# The elastic constant C12 of crystals of four elements and the search for a target value

Which of 10 crystals of four elements has an elastic constant C12 of 46.6 GPa, within 4.0 GPa? To answer this, we run CHGNet 0.3.0+D3(BJ) calculations in the chgnet package, one candidate at a time.

Each candidate's mean nearest-neighbour distance is known from earlier calculations. The values are as follows.

| candidate | mean nearest-neighbour distance (Å) |
|---|---|
| RbKMnF4 (I4mm) | 2.28 |
| Sc3In3WO12 (R3) | 2.03 |
| Li2TaAsO6 (R3) | 1.91 |
| Sc3Al3WO12 (R3) | 1.92 |
| CsKMnF4 (I4mm) | 2.33 |
| ZnCdSeS (P3m1) | 2.41 |
| KMnTlF4 (I4mm) | 2.26 |
| ZnHgSeS (P3m1) | 2.42 |
| MgZnSeS (P3m1) | 2.38 |
| Li2TaSbO6 (R3) | 1.98 |

The choice follows a trend from earlier results. In crystals of four elements, the elastic constant C12 is mostly lower when the mean nearest-neighbour distance is larger.

For the first candidate, Sc3Al3WO12, we obtain 141.2 GPa.

This is above the target, so we pick a crystal with a larger mean nearest-neighbour distance next: MgZnSeS, with a mean nearest-neighbour distance of 2.38 Å. It gives 50.5 GPa.

The result falls within the tolerance, so this is the crystal the search is after.